My aim in this section is to find the share of Ir replaced by Cu at which Ir (fcc) attains a volume per atom of 14.0 Å³, to within 0.1 Å³. The calculations were done with PW91, using SIESTA 5.4.2. Calculations are available only at the following settings: 0, 25, 50, 75 and 100 %.

A first calculation at 100 % yields 11.8 Å³.

I began at one end of the range of settings, and the result there was too low. All remaining candidates lie on the opposite side, so the second run uses 50 %. It gives 13.4 Å³.

A straight line through the last two runs reaches the target at about 31 %. The nearest available setting is 25 %, and there I obtain 14.0 Å³.

This meets the target of 14.0 Å³ within the tolerance, which concludes the search.